Search for the share of Al replaced by In that brings the density of GaAlN2 (P3m1) to 4.7 g/cm³, within 0.1 g/cm³. The values are calculated with PBEsol in the unnamed plane-wave code. Only the following settings are available: 0, 33.3, 66.7 and 100 %.

At 100 %, the first run gives 6.6 g/cm³.

The first run used a setting at one end of the range. Its result was too high. Only settings on one side remain. The next run uses 66.7 % and gives 6.1 g/cm³.

Right direction, too short a step. So 33.3 % is next. Result: 5.5 g/cm³.

The value moved toward the target but did not reach it. A run further on, at 0 %, gives 4.7 g/cm³.

The target was 4.7 g/cm³. This result is within the tolerance, so the search ends.